## Choice of the share of Ag replaced by In for a given lattice parameter c of Ag (hcp)

Calculations with PBEsol in VASP 6.6.1 are used to find at which share of Ag replaced by In the lattice parameter c of Ag (hcp) comes to 5.030 Å, within 0.040 Å. Only the settings 0, 37.5, 50 and 100 % can be used.

The search begins at 100 %, which gives 5.426 Å. The first run was at an end of the available range, and the result came out too high. This leaves settings on one side only. The next choice is 37.5 %, which gives 4.711 Å.

A straight line through the last two runs reaches the target at about 65 %. The nearest available setting is 50 %. It gives 5.021 Å. The value 5.021 Å at 50 % meets the target of 5.030 Å. This took three runs.

The table below lists all runs in the order they were made.

```json
[
  {"share replaced (%)": 100, "c (Å)": 5.426},
  {"share replaced (%)": 37.5, "c (Å)": 4.711},
  {"share replaced (%)": 50, "c (Å)": 5.021}
]
```